### Strain along [110] under uniaxial stress and the volume per atom of BaNiS2 (P4/nmm)

Search log for BaNiS2 (P4/nmm): which strain along [110] under uniaxial stress gives a volume per atom of 21.341 Å³, with a tolerance of 0.030 Å³? Each point is a PET-MAD-S 1.6 calculation in UPET. Runs can be done at -2, -1, 0, +1 and +2 % only.

At +2 %, the first calculation returns 21.873 Å³.

Because stretching a crystal usually gives it more volume, a value that is too high means stepping toward 0 %. Result: 21.607 Å³.

A straight line through the last two runs reaches the target near −2.0 %. The nearest available setting is −2 %, which gives 21.347 Å³.

Close enough to 21.341 Å³. Done after three runs.

Below is the full list of runs, kept in the order in which they were done.

| strain (%) | volume per atom (Å³) |
|---|---|
| 2 | 21.873 |
| 0 | 21.607 |
| −2 | 21.347 |